Calculations with PBEsol in VASP 6.6.1 are made, candidate by candidate, to find which of 10 crystals of three elements reaches a mean nearest-neighbour distance of 2.61 Å within 0.03 Å. Each candidate is listed below with its known mean atomic mass.

```
candidate  structure  mean atomic mass (u)
Mg3Al2N4        C2/c                  20.3
Li4SO3          P3m1                  13.5
Hf2CS       P6_3/mmc                 100.3
Hg3SnS4         Cmmm                 106.1
In4BiP3        I-42m                  95.1
ZrCuO3           R-3                  40.6
W5MoN6          P3m1                  91.6
ZrSiTe        P4/nmm                  82.3
AlInP2        P4/mmm                  50.9
LaGaO3          Pnma                  51.3
```

For crystals of three elements, earlier results indicate that the mean nearest-neighbour distance is mostly larger where the mean atomic mass is higher. Candidates are chosen accordingly.

Calculation of the first candidate, LaGaO3, yields 2.06 Å. As the last value lies below the target, Hg3SnS4, with a higher mean atomic mass of 106.1 u, follows. It yields 2.74 Å. A straight-line estimate through the last two results gives a mean atomic mass of about 95.6 u. The nearest remaining candidate, In4BiP3 at 95.1 u, yields 2.59 Å. The target of 2.61 Å is met, so this is the crystal that was looked for.